Which of the crystals that contain fluorine meets the minimum direct gap requirement

Among 17 crystals that contain fluorine, the task is to find one with a minimum direct gap of 5.53 eV, within 0.20 eV. The minimum direct gap is calculated with AM05 in VASP 6.6.1, one candidate at a time. All calculations used structures that had been relaxed beforehand with PBEsol.

The table below lists the mean atomic mass of each candidate, which is already known.

```
candidate,structure,mean atomic mass (u)
K3ScF6,Fm-3m,27.6
K3GaF6,Fm-3m,30.1
GaF3,R-3c,31.7
Zr3PbO4F6,Fm-3m,47.1
SrClF,P4/nmm,47.4
PbIF,P4/nmm,117.7
PbBrF,P4/nmm,102.0
PdF4,I4_1md,36.5
Rb4TaGaF12,P-3m1,45.6
Al2GaF9,P4/mmm,24.6
CsSO2F,Pnma,43.2
Rb4NbGaF12,P-3m1,40.7
K2NaBiF6,P4/mmm,42.4
BaClF,P4/nmm,63.9
Rb4VGaF12,P-3m1,38.4
CaClF,P4/nmm,31.5
LiAlF4,P-43m,18.3
```

The selection is guided by a trend seen in earlier results for crystals that contain fluorine: a higher mean atomic mass mostly comes with a smaller minimum direct gap. We start with Rb4NbGaF12, which gives 3.33 eV. The result is below the target. We therefore move to a crystal with a lower mean atomic mass, namely LiAlF4 (18.3 u), which gives 7.48 eV. A straight line through the last two results puts the target at a mean atomic mass of about 28.8 u. Of the candidates left, K3ScF6 comes nearest, at 27.6 u, and it gives 6.51 eV. A linear estimate from the last two results places the target near a mean atomic mass of 37.0 u. The closest remaining candidate is PdF4 (36.5 u), which gives 0.78 eV. From the last two results, a straight line reaches the target at a mean atomic mass of roughly 29.1 u. The remaining candidate closest to this is K3GaF6, at 30.1 u, and it gives 6.05 eV. A linear estimate puts the target at a mean atomic mass of about 30.7 u. Of the remaining crystals, CaClF comes closest with 31.5 u, and its calculation gives 5.59 eV. With this result, the search for a crystal near 5.53 eV is complete.